**Finding a target minimum direct gap among crystals that contain germanium**

Target: a minimum direct gap of 3.0 eV, within 0.1 eV. Candidates: 17 crystals that contain germanium. Method: r2SCAN in VASP, one calculation at a time. Below is the formation energy for each candidate, taken from earlier calculations.

| candidate | structure | formation energy (eV/atom) |
|---|---|---|
| Si3GeSn2 | Imm2 | 0.13 |
| ZrGe2SnO6 | P4/mmm | −1.66 |
| ZnGe2SnO7 | C2 | −1.79 |
| Cs2GeCl6 | Fm-3m | −1.65 |
| SiGe2 | C2/m | 0.01 |
| SiGeSnTe6 | Cc | −0.03 |
| CaGe2O5 | C2/c | −2.32 |
| HfSi2GeO8 | P-1 | −2.79 |
| Lu3GeN3O2 | Fmm2 | −2.06 |
| Hf2Zn2GeO8 | C2/m | −2.58 |
| Ge6Te2SeS3 | C2/m | −0.07 |
| Ge2SnC3 | P3m1 | 0.64 |
| ZrHfGeO6 | P3m1 | −2.87 |
| Ge8Te3Se2S3 | C2/m | −0.07 |
| Ti2NiPtGe2 | P-4m2 | −0.85 |
| Zn4Si3GeN8 | P-4 | −0.84 |
| SiGeSn2 | P-4m2 | 0.09 |

The choice rests on earlier results for crystals that contain germanium. In these, the minimum direct gap mostly falls as the formation energy rises.

For SiGeSn2, the first candidate, the calculation gives 0.3 eV. Since the result is too low, the next candidate has a lower formation energy. This is Hf2Zn2GeO8, with −2.58 eV/atom. Its result: 3.3 eV. A straight line through the last two results puts the target at a formation energy of about −2.31 eV/atom. Of the candidates left, CaGe2O5 comes nearest, at −2.32 eV/atom. It gives 3.4 eV. The result for CaGe2O5 moved away from the target. This goes against the rule of thumb. So the formation energy is not all that counts. The search goes on. Since the result is too high, the next candidate has a higher formation energy. This is ZnGe2SnO7, with −1.79 eV/atom. Its result: 3.0 eV. That is close enough to 3.0 eV. This crystal is the answer.